**Determination of the biaxial strain in the (001) plane at which GaP (zinc blende) attains a given density**

The question to be answered is at which biaxial strain in the (001) plane the density of GaP (zinc blende) reaches 4.028 g/cm³, within 0.010 g/cm³. It is answered by calculations with r2SCAN in VASP 6.6.1. It is assumed that runs are possible at -1.5, 0, +1.5 and +3 % and at no other settings.

First, the calculation is carried out at 0 %. The result is 4.127 g/cm³. The next setting is fixed by the observation that stretching a crystal usually lowers its density. As the present value is too high, the run is made at +1.5 %. It gives 4.058 g/cm³. The change was in the right direction but too small. A run at +3 %, further along, yields 3.995 g/cm³. The target 4.028 g/cm³ lies between the results for the neighbouring settings +1.5 % and +3 %, but neither result falls within the tolerance. The closest is obtained with +1.5 %, namely 4.058 g/cm³. A straight line between the two results reaches the target at about +2.2 %.

The table below lists the runs described above, in the order in which they were performed.

```
strain (%)  density (g/cm³)
0                     4.127
1.5                   4.058
3                     3.995
```